This section finds the strain along [010] under uniaxial stress at which Li2PdO2 (Immm) has a mean nearest-neighbour distance of 1.953 Å, within 0.002 Å. The runs use PBE in CP2K. Runs are available only at -2.25, -1.5, -0.75 and 0 %.

A first run is made at 0 %. The result is 1.983 Å. The result so far is too high. Since stretching a crystal usually moves its atoms apart, the next setting is -1.5 %. It gives 1.963 Å. A linear estimate from the last two runs puts the target near -2.25 %. The closest available setting is -2.25 %, which gives 1.953 Å. This meets the target of 1.953 Å within the tolerance. The search is complete.